Crystals of three elements screened for a wanted band gap

Among 8 crystals of three elements, we looked for a band gap of 1.5 eV, within 0.1 eV. The band gap was computed with evGW0@r2SCAN in VASP for one candidate at a time. We took the structures from earlier relaxations with HSE06+D3.

Below, the candidates are listed with their known mean atomic mass.

```
candidate	mean atomic mass (u)
In2TeSe (P-3m1)	109.05
Al2TeSe (P-6m2)	65.13
In2TeSe (P-6m2)	109.05
Zr2Se3S (P-3m1)	75.24
InSiTe3 (P-31m)	105.14
AlIn2Se3 (P1)	82.26
NbInF8 (Amm2)	35.97
Ga2TeSe (P-6m2)	86.50
```

Among crystals of three elements, a higher mean atomic mass mostly goes with a smaller band gap, according to earlier results. This trend guided the search.

1. For In2TeSe (P-6m2), the first candidate, the band gap is 0.9 eV.
2. To raise the result, we chose InSiTe3, whose mean atomic mass is lower (105.14 u). This gives 1.1 eV.
3. The value is too low. The next candidate, AlIn2Se3, has a lower mean atomic mass of 82.26 u and gives 2.2 eV.
4. The result exceeds the target. Ga2TeSe, with its higher mean atomic mass of 86.50 u, gives 1.4 eV.

The result is within the tolerance, so the search ends with this crystal after four runs.